Which share of P replaced by C gives TaP (WC type) a lattice parameter c of 3.21 Å, within 0.04 Å? We answer this with PBEsol calculations in the unnamed code. Here the calculation accepts only a few settings, namely 0, 33.3, 66.7 and 100 %.

At 0 %, our first run yields 3.32 Å. Our first choice is the setting at one end of the range, and the result is too high. Only one side is left to search. We continue with 33.3 %, which gives 3.14 Å. The target, 3.21 Å, lies between the results for 0 % and 33.3 %, but neither is within the tolerance. The closest is 33.3 %, with 3.14 Å. A straight line between the two results reaches the target at about 20 %.